Search over biaxial strain in the (10-10) plane for a given density of Li4ZnIn2Co (R3m)

For Li4ZnIn2Co (R3m), we look for the biaxial strain in the (10-10) plane at which the density equals 5.16 g/cm³ within a tolerance of 0.01 g/cm³. The answer is found by running PBEsol calculations in the unnamed code at several settings. Runs can be carried out at -1.6, -0.8, 0, +0.8 and +1.6 % and at no other settings.

The search begins at 0 %, where the result is 5.21 g/cm³.

The result up to here was too high. Given that stretching a crystal usually lowers its density, the appropriate next setting was +1.6 %, and it gave 5.10 g/cm³.

A straight line through the last two runs reaches the target at about +0.73 %. The nearest available setting is +0.8 %, and the run there gives 5.16 g/cm³.

This meets the target of 5.16 g/cm³ within the tolerance, and the search stopped after three runs in total.

The following table records each of the runs described above, kept in the order in which they were made.

<table>
<tr><th>strain (%)</th><th>density (g/cm³)</th></tr>
<tr><td>0</td><td>5.21</td></tr>
<tr><td>1.6</td><td>5.10</td></tr>
<tr><td>0.8</td><td>5.16</td></tr>
</table>